Calculations with PBE in VASP 6.6.1 are used to find out which pressure brings the band gap of GaN (wurtzite) to 1.80 eV, to within 0.02 eV. No settings other than 0, 2.5, 5, 7.5 and 10 GPa can be used in the calculations.

A first run is made at 0 GPa, and it gives 1.71 eV.

Since the first result was too low and it came from the setting at the very end of the range, the search had to move in the only direction left. This led to 2.5 GPa, which gave 1.81 eV.

Since this lies within the tolerance, no further runs are needed.

Interpolation between the runs gives about 2.25 GPa as the setting for exactly 1.80 eV.